Target: a lattice parameter a of 7.398 Å for NaLi3H8N4 (C2), within 0.004 Å. The pressure is varied. Runs use PBEsol in the unnamed plane-wave code. Runs are available only at 0, 1.5, 3 and 4.5 GPa.

Run 1 at 0 GPa gives 7.320 Å.

The first run sat at an extreme setting and came out too low. That leaves settings on one side only. 1.5 GPa is next. It gives 7.321 Å.

That step was too small. The next run goes further, to 4.5 GPa. It gives 7.397 Å.

This meets the target. At 4.5 GPa the value is 7.397 Å. The search took three runs.